We search 11 crystals that contain gallium for one with a band gap of 3.02 eV within 0.20 eV, calculating the band gap with PBE0 in the unnamed code for one candidate at a time. Before these calculations, the crystal structures are relaxed with PBEsol.

For every candidate, the mean atomic mass is already known and appears in the following table.

| candidate | structure | mean atomic mass (u) |
|---|---|---|
| GaInAs2 | R3m | 84 |
| AlGa4Sb5 | R3m | 91 |
| GaInAs2 | P3m1 | 84 |
| V2AlGaSe8 | C2 | 69 |
| Ga7AsP6 | Cm | 53 |
| GaIn6P7 | R3m | 70 |
| LaAl2GaO6 | R3 | 36 |
| Sc2AlGaSiO8 | Cm | 26 |
| Lu3GaO6 | R3 | 69 |
| AlGa3In2N6 | P31m | 46 |
| LaGaO3 | Imma | 51 |

In earlier results for crystals that contain gallium, the band gap is mostly smaller where the mean atomic mass is higher. This guides which candidate we examine next. For Sc2AlGaSiO8, the first candidate, we obtain a band gap of 6.21 eV. Being above the target, this points to a crystal with a higher mean atomic mass, and Ga7AsP6, at 53 u, yields 2.88 eV. This crystal therefore matches the target of 3.02 eV, and the search stops after two runs.